The band gap of FeF2 (rutile) depends on the biaxial strain in the (001) plane. We look for the biaxial strain in the (001) plane that gives 1.11 eV, within 0.01 eV. For this we run r2SCAN calculations in VASP 6.6.1. The calculations can be done only at -1, 0, +1 and +2 %.

The first run is at 0 %. It gives 1.22 eV. This value is too high. One run does not show which way to go. So we make a second run at +1 %. It gives 1.17 eV. A straight line through the last two runs reaches the target at about +2.2 %. The nearest available setting is +2 %. It gives 1.11 eV. The result agrees with 1.11 eV within the tolerance. The search ends after three runs.

Here are all of these runs in one table. The first row is the earliest run.

```
strain (%)  band gap (eV)
0                    1.22
1                    1.17
2                    1.11
```